10 crystals that contain zinc. Looking for a minimum direct gap of 1.5 eV (within 0.1 eV). One calculation per candidate, PBEsol in Elk. Note on geometry. Relaxed earlier with r2SCAN, a different method.

Mean atomic mass for all candidates, known beforehand:

```
candidate,structure,mean atomic mass (u)
ZnCdTe2,R3m,108.25
ZnCdTe2,P-4m2,108.25
ZnBeHgS3,P3m1,61.86
Mg3ZnTe4,Cmmm,81.09
Mg2ZnN2,P-3m1,28.40
ZnCdTe2,I-42d,108.25
MgZnHgS3,P3m1,64.41
SrZn2O3,Immm,44.40
LiZnP,half-Heusler,34.43
Zn2SeS,P-4m2,60.45
```

We pick using a trend seen before in crystals that contain zinc. Those with a higher mean atomic mass mostly have a smaller minimum direct gap. The trend is not assumed beyond crystals that contain zinc.

First candidate: SrZn2O3. Minimum direct gap: 1.9 eV.

The value is too high. With a higher mean atomic mass of 64.41 u, MgZnHgS3 is next and gives 0.8 eV.

From the last two results, a straight line points to a mean atomic mass of about 51.68 u. Ran Zn2SeS (60.45 u): 1.5 eV.

The crystal we looked for is found. The search ends.